At which strain along [1-100] under uniaxial stress does the volume per atom of CaMg2Sb2 (P-3m1) come to 27.902 Å³, within 0.020 Å³? This is answered with PBEsol in Quantum ESPRESSO. Values can be obtained at -1.2, 0, +1.2 and +2.4 %, but not in between.

At -1.2 %, the first run gives 27.601 Å³.

So far the value is too low. It is known that stretching a crystal usually gives it more volume. The search therefore moves to +1.2 %, which gives 27.912 Å³. This meets the target of 27.902 Å³ within the tolerance. The search is complete.